Among 9 crystals of space group Amm2 that contain boron, one is sought whose maximum zone-centre phonon frequency without LO shift is 603.94 cm⁻¹, within 20.00 cm⁻¹. Each candidate is calculated in turn, using PBEsol in VASP. The table below lists the mean nearest-neighbour distance of each candidate. These values come from earlier calculations.

```
candidate   mean nearest-neighbour distance (Å)
AlB3P4                                    2.021
Al3BSb4                                   2.483
AlB3N4                                    1.600
AlB3Sb4                                   2.330
TaNbB2                                    2.136
AlB3As4                                   2.128
Al3BSb2As2                                2.368
B4BiP3                                    1.994
B4AsP2N                                   1.790
```

The choice is guided by earlier results. For crystals of space group Amm2 that contain boron, those with a larger mean nearest-neighbour distance mostly show a lower maximum zone-centre phonon frequency without LO shift.

First, AlB3Sb4 is calculated. The result is 575.69 cm⁻¹. The value is too low. So the search moves to a smaller mean nearest-neighbour distance. The next candidate is TaNbB2 (2.136 Å), which gives 617.32 cm⁻¹. That matches the target. No further crystal needs to be checked.